**Adjustment of pressure to meet a mean nearest-neighbour distance specification for Sr6TeCN2 (P4/mmm)**

Target: a mean nearest-neighbour distance of 2.66 Å for Sr6TeCN2 (P4/mmm), within 0.01 Å. The setting varied is pressure, and the mean nearest-neighbour distance is calculated with PBEsol using VASP. Runs are available only at 0, 2, 4 and 6 GPa.

At 0 GPa, the starting point, the result is 2.70 Å. Current result: too high. It is known that pressure usually brings the atoms closer together. That points to 4 GPa, which gives 2.64 Å. Drawing a straight line through the last two results puts the target near 2.7 GPa. At 2 GPa, the nearest setting available, the result is 2.67 Å. Result within tolerance: 2 GPa, giving 2.67 Å. Runs made: three runs.